At which strain along [100] under uniaxial stress would the transverse strain of TaW2Si4Ge2 (Cm) come to 0.52 %, within 0.08 %? This was determined by CHGNet 0.3.0 calculations in the chgnet package. Runs were possible only at the following settings: -2, -1, +1 and +2 %.

At +1 %, the first run gave −0.21 %.

The run left the value too low. As a crystal that is stretched in one direction usually shrinks across it, the setting was moved to −1 %, and the result was 0.49 %. The run at −1 % gave 0.49 %, which met the target of 0.52 %. The search took two runs.